Among 10 crystals that contain silver, one with a formation energy of -1.398 eV/atom, within 0.090 eV/atom, was sought. Each candidate was calculated in turn with WC in SIESTA. For all candidates the mean atomic mass was known in advance:

| candidate | mean atomic mass (u) |
|---|---|
| NaAg2SbS4 (I-42m) | 61.09 |
| Ag3Au (P-6m2) | 130.15 |
| Li2AgF3 (C2/m) | 29.79 |
| YAgO2 (P6_3/mmc) | 57.19 |
| Cd2Ag3BiO6 (C2/m) | 71.12 |
| LaAgO2 (P6_3/mmc) | 69.69 |
| In4CuAg (I422) | 105.12 |
| Li2AgF3 (P6_3/mcm) | 29.79 |
| LiAg4F5 (R-3m) | 53.34 |
| Ca3Ag3Sb2As (P-62m) | 84.70 |

Previous results for crystals that contain silver indicated that the formation energy mostly rose with the mean atomic mass, those with a higher mean atomic mass having a higher formation energy. The search followed this.

The first candidate was Cd2Ag3BiO6, with a formation energy of -0.669 eV/atom.

Being too high, the result pointed to a lower mean atomic mass. LiAg4F5 (53.34 u) was calculated next and gave -1.353 eV/atom.

The crystal sought had been found, after two runs.